**Adjusting strain along [11-20] under uniaxial stress to obtain a given transverse strain for Ta5NbN6 (P-6)**

Calculations with PET-OMAD-S, run in UPET, are used to locate the strain along [11-20] under uniaxial stress at which the transverse strain of Ta5NbN6 (P-6) comes to -0.646 %, with a tolerance of 0.060 %. Calculations are available at -2.4, -1.2, +1.2 and +2.4 % and at no other settings.

The search opens with a run at +1.2 %, which gives -0.312 %. The value so far is too high. Since a crystal that is stretched in one direction usually shrinks across it, the next setting is +2.4 %, which gives -0.606 %. That is close enough to the target of -0.646 %, so no further run is needed.